**Choosing the thickness of a film with (10-10) faces at which ZnS (wurtzite) attains a required minimum direct gap**

At which thickness of a film with (10-10) faces does the minimum direct gap of ZnS (wurtzite) reach 3.467 eV, to within 0.004 eV? Calculations with HSE06@PBE in GPAW are used to find out. The geometries were not relaxed with the method used here but beforehand with PBEsol. A run may be requested at 6.6, 9.8, 13.1 and 16.4 Å, but not at any other setting.

We begin at 13.1 Å, which gives 3.481 eV. The result exceeds the target, but it does not tell us which way to go. A second run at 16.4 Å gives 3.470 eV. Since this is close enough to 3.467 eV, the search ends at this point.